Candidates are taken from 10 crystals of three elements and calculated one by one with the unnamed code at the r2SCAN+rVV10 level, until one has a minimum direct gap within 0.07 eV of 1.14 eV.

Values of the formation energy, known from earlier calculations, are:

\begin{tabular}{lrr}
\hline
candidate & structure & formation energy (eV/atom) \\
\hline
WMoSe4 & Pmma & -0.687 \\
Ru2SiGe & P2\_1 & -0.464 \\
In4Se3S & P3m1 & -0.674 \\
Lu2Pb2O7 & C2/m & -2.193 \\
Ca3CdO4 & P4/mmm & -2.797 \\
Ge7SnSe8 & Cm & -0.243 \\
HfCdN2 & P3m1 & -1.021 \\
Si6PbC7 & R3m & 0.031 \\
Sc6BN7 & C2/m & -1.643 \\
Nb6PbO16 & Amm2 & -2.799 \\
\hline
\end{tabular}

Trend used for selection, valid for crystals of three elements: a higher formation energy usually goes with a smaller minimum direct gap, according to earlier results.

First calculated: Ru2SiGe, with a minimum direct gap of 0.34 eV. The result falls short of the target. The next choice, Sc6BN7, has a lower formation energy of −1.643 eV/atom and gives 1.11 eV. This is the crystal being searched for, and the search ends.